Among 10 crystals that contain bromine, a crystal with a band gap of 1.8 eV is sought, within a tolerance of 0.1 eV. Each candidate is calculated in turn, with LDA in PySCF. All calculations start from geometries relaxed with r2SCAN+D3(BJ).

As a guide, the mean atomic mass of each candidate is tabulated below.

<table>
<tr><th>candidate</th><th>structure</th><th>mean atomic mass (u)</th></tr>
<tr><td>SnBr4</td><td>P-43m</td><td>87.7</td></tr>
<tr><td>SiBr4</td><td>P-43m</td><td>69.5</td></tr>
<tr><td>SnBr4</td><td>P2_1/c</td><td>87.7</td></tr>
<tr><td>HfBr4</td><td>P-43m</td><td>99.6</td></tr>
<tr><td>W4As4I3Br</td><td>Pm</td><td>124.6</td></tr>
<tr><td>W2As2IBr</td><td>Pm</td><td>120.7</td></tr>
<tr><td>IrBr3</td><td>C2/m</td><td>108.0</td></tr>
<tr><td>Ag2IBr</td><td>P6_3mc</td><td>105.6</td></tr>
<tr><td>PbBr4</td><td>P-43m</td><td>105.4</td></tr>
<tr><td>GeBr4</td><td>P-43m</td><td>78.4</td></tr>
</table>

Earlier results for crystals that contain bromine show that those with a higher mean atomic mass mostly have a smaller band gap. This trend guides the choice of candidates here.

Starting with SiBr4, the result was 3.3 eV.

The result exceeds the target. The next candidate is therefore SnBr4 (P-43m), whose mean atomic mass is higher at 87.7 u. Its result was 1.8 eV.

The result matches the target of 1.8 eV, so this is the crystal that was looked for. The search took two runs.